The aim is to find the pressure at which the lattice parameter a of In3CuAg2Au9 (P3m1) equals 4.5542 Å to within 0.0060 Å. I use PBE calculations carried out with VASP. I could only run calculations at 0, 2, 4, 6 and 8 GPa, so the answer is restricted to these settings.

I start at 8 GPa and obtain 4.4880 Å. At this point my result was too low. It is known that pressure usually shortens the lattice parameters, so the next setting I chose was 6 GPa, and it yielded 4.5115 Å. Following a straight line through the last two runs, the target should lie near 2.4 GPa. The nearest available setting, 2 GPa, gives 4.5663 Å. With the target bracketed by 2 GPa and 6 GPa, I try 4 GPa, which lies between the two, and find 4.5374 Å. The search ended without a match. Between the adjacent settings 2 GPa and 4 GPa, the result passes through 4.5542 Å, but neither run falls within the tolerance. Of the two, 2 GPa comes closest with 4.5663 Å. Interpolating linearly, I estimate that the target corresponds to about 2.8 GPa.